**Biaxial strain in the (001) plane needed to reach a target mean nearest-neighbour distance in NaSrIn3P4 (P-43m)**

At which biaxial strain in the (001) plane does the mean nearest-neighbour distance of NaSrIn3P4 (P-43m) reach 2.6904 Å, within 0.0010 Å? This is answered here by calculations with PBE in VASP. The data set covers the settings 0, +1, +2 and +3 % and no others.

A first calculation at 0 % yields 2.6823 Å.

Because stretching a crystal usually moves its atoms apart, a result that is too low tells us which side to search on. The next run uses +1 % and gives 2.6911 Å.

Since this lies within the tolerance, the search is finished.

If one interpolates between the calculated points, 2.6904 Å itself would be reached near +0.92 %.